Calculations with r2SCAN in VASP are used to determine the share of P replaced by As at which the formation energy of Be2SiGeP4 (I-4) comes to -0.271 eV/atom, within a tolerance of 0.006 eV/atom. Runs can be made at 0, 25, 50, 75 and 100 %, but not at values in between or beyond these.

The first run, at 50 %, gives -0.331 eV/atom.

The value so far lies below the target. Since one run cannot show the direction to go, we try 75 % next and obtain -0.301 eV/atom.

Drawing a straight line through the two latest results, we expect the target near 100 %. We therefore run at 100 %, the closest setting available, and obtain -0.274 eV/atom.

Since this is within the tolerance, no further runs are needed, and the search ends after three runs.